Screening crystals that contain iridium by maximum zone-centre phonon frequency without LO shift

Search over 12 crystals that contain iridium for a maximum zone-centre phonon frequency without LO shift of 298.54 cm⁻¹, within 10.00 cm⁻¹. One MACE-MPA-0 calculation per candidate, run in MACE 0.3.16. The table lists the mean atomic mass, known beforehand, for each candidate.

| candidate | mean atomic mass (u) |
|---|---|
| AlInIr6 (P4/mmm) | 161.89 |
| Co2IrRuSi8 (Pmmm) | 52.99 |
| GaIr3 (Cu3Au type) | 161.60 |
| LiScIr4O8 (F-43m) | 67.77 |
| AgIrW2 (Pmm2) | 166.94 |
| PdPt2IrSi4 (Pm) | 100.14 |
| PtIrRu2Si4 (Pm) | 87.72 |
| FeNi2Ir3Si3 (P3m1) | 92.68 |
| TiIr2RuO8 (Pmmm) | 55.11 |
| Ti4NiIr5 (P4/mmm) | 121.13 |
| Ni2Ir3RuSi3 (P3m1) | 97.71 |
| NiIrSiGe (Pmm2) | 87.91 |

In earlier results for crystals that contain iridium, mean atomic mass and maximum zone-centre phonon frequency without LO shift mostly move in opposite directions: a higher mean atomic mass goes with a lower maximum zone-centre phonon frequency without LO shift. The next candidate is chosen on that basis.

1. First candidate: GaIr3, maximum zone-centre phonon frequency without LO shift 167.65 cm⁻¹.
2. Too low. Ti4NiIr5, whose mean atomic mass is 121.13 u, is lower in mean atomic mass and gives 297.23 cm⁻¹.

This crystal is the one that was looked for, and the search ends.